## Debye temperature of ScN (rock salt) as a function of share of Sc replaced by Al

The aim here is to find the share of Sc replaced by Al at which ScN (rock salt) has a Debye temperature of 919.37 K, give or take 7.00 K. Each run uses PBEsol in VASP. For this, the options are 0, 25, 50, 75 and 100 %, with nothing outside that list.

The search opens with a run at 50 %. The result is 996.24 K. This is too high, and the right direction is not yet known. At 75 %, the second run gives 1079.07 K.

Drawing a straight line through the last two results puts the target near 27 %. We run the nearest available setting, 25 %, and get 941.19 K. Still not far enough, although the direction was right. At 0 %, the result is 905.65 K. None of the available settings works. Results for 0 % and 25 % lie on either side of 919.37 K, and there is no setting in between. Of the two, 0 % is closer at 905.65 K, and a straight-line estimate reaches 919.37 K at about 10 %.